At which biaxial strain in the (0001) plane does the mean nearest-neighbour distance of ZrWC2 (P-6m2) come to 2.223 Å, within 0.002 Å? I used PBE calculations in CP2K to find out. The answer has to come from runs at -2, -1, 0, +1 and +2 %, as I cannot run at any other setting.

At -1 %, the first run gives 2.233 Å. The current value is too high. From physics, stretching a crystal usually moves its atoms apart. The next setting is therefore -2 %, and there the value is 2.223 Å. With this result the search is finished, after two runs in total.